## Search for the biaxial strain in the (010) plane that gives BN (Fmm2) a target mean nearest-neighbour distance

The question is at which biaxial strain in the (010) plane the mean nearest-neighbour distance of BN (Fmm2) reaches 1.5094 Å, within 0.0030 Å. Calculations with GFN1-xTB in tblite 0.8.0 answer it. Runs are possible only at the following settings: 0, +1.5, +3 and +4.5 %.

Run 1: 0 %. Result: 1.4461 Å.

The last result was too low. It follows from physics that stretching a crystal usually moves its atoms apart. The search accordingly proceeds to +1.5 %. The run gives 1.4677 Å.

The last two results define a straight line. It meets the target near +4.4 %. The next run is at +4.5 %, the nearest available setting, and gives 1.5112 Å.

The condition is fulfilled. No further runs are needed.